At which biaxial strain in the (0001) plane does the volume per atom of Hf5C4N (R-3m) come to 13.03 Å³, within 0.03 Å³? This is determined with MACE-MPA-0 in MACE. Calculations are available for 0, +1.2, +2.4 and +3.6 % only.

Starting at 0 %, a value of 12.37 Å³ is obtained.

The result is too low, and stretching a crystal usually gives it more volume. The next setting is therefore +1.2 %, for which 12.58 Å³ is obtained.

A straight line through the last two runs reaches the target at about +3.8 %. The nearest available setting, +3.6 %, gives 13.02 Å³.

The target is thus met within the tolerance after three runs.